This brief records a search for the pressure that brings the volume per atom of AlB7P8 (P-6m2) to 14.16 Å³, to within 0.10 Å³, using PBE+D3(BJ) as implemented in VASP. The runs were restricted to 0, 2, 4 and 6 GPa, and no other settings can be evaluated.

At 0 GPa, the initial calculation yields 16.07 Å³.
At this stage the result is too high. It is known that pressure lowers the volume per atom. The search therefore moves to 2 GPa, where the value is 15.20 Å³.
On a linear estimate from the last two runs, about 4.4 GPa is required. The run at 4 GPa, closest to this, gives 14.60 Å³.
The straight line through the previous two results meets the target at about 5.5 GPa. Taking the nearest available setting, 6 GPa, the value obtained is 14.12 Å³.
This lies within the tolerance, and the search ends here.